At what pressure does SiGe (P3m1) get a density of 3.84 g/cm³, within 0.01 g/cm³? Calculations with PBE in GPAW 26.7.0 answer that. The available runs are at 0, 1, 2, 3 and 4 GPa, and computing at any other setting was not possible.

A first run at 0 GPa yields 3.79 g/cm³.

Given that pressure raises the density and that the result is too low, 2 GPa is next. That run returned 3.88 g/cm³.

A straight line through the last two runs reaches the target at about 1.1 GPa. The nearest available setting is 1 GPa, which gives 3.84 g/cm³.

That matches 3.84 g/cm³ within tolerance, so the search is done.